Screening crystals of three elements for a given effective hole mass

Which of 11 crystals of three elements has an effective hole mass of 1.459 mₑ, within 0.080 mₑ? The effective hole mass is calculated with LDA in VASP, one candidate at a time. The structures used here had earlier been relaxed with PBE. The following values of band gap for the candidates come from earlier calculations.

| candidate | structure | band gap (eV) |
|---|---|---|
| Na2SeO | P31m | 0.4 |
| TiSi3C4 | P3m1 | 1.0 |
| YSc2N3 | Cmcm | 0.4 |
| MgWO4 | I4_1/amd | 4.4 |
| Sc4InN5 | I4/m | 0.9 |
| ZrHf3O8 | P1 | 3.9 |
| Zr3TiSe8 | Amm2 | 0.4 |
| CsAlH4 | Cmc2_1 | 2.5 |
| MgHfO3 | Cmce | 3.1 |
| ZrS2O6 | Pa-3 | 3.4 |
| HfPbO3 | P4/mbm | 2.1 |

The choice rests on earlier results for crystals of three elements, in which a larger band gap mostly comes with a larger effective hole mass. Calculated first, HfPbO3 gives an effective hole mass of 0.975 mₑ. That lies below the target. Choosing a larger band gap leads to MgHfO3, at 3.1 eV, which gives 1.436 mₑ. This crystal is the one that was looked for, so the search ends here.